TiWCN (P3m1): finding the right share of W replaced by Mo for a target lattice parameter a

Take TiWCN (P3m1). Which share of W replaced by Mo gives it a lattice parameter a of 2.9181 Å, to within 0.0008 Å? We'll find out by running MACE-MPA-0 in MACE 0.3.16. We can't pick any setting we like. We can run at 0, 25, 50, 75 and 100 %, and only there.

First run: 50 %. Result: 2.9139 Å. The value is too low. To see which way it moves, we need a second run. At 100 % it's 2.9202 Å.

Draw a straight line through the last two runs. It hits the target at about 83 %. The nearest setting we can use is 75 %. There we get 2.9176 Å. This one is within the tolerance. So we are finished. It took three runs.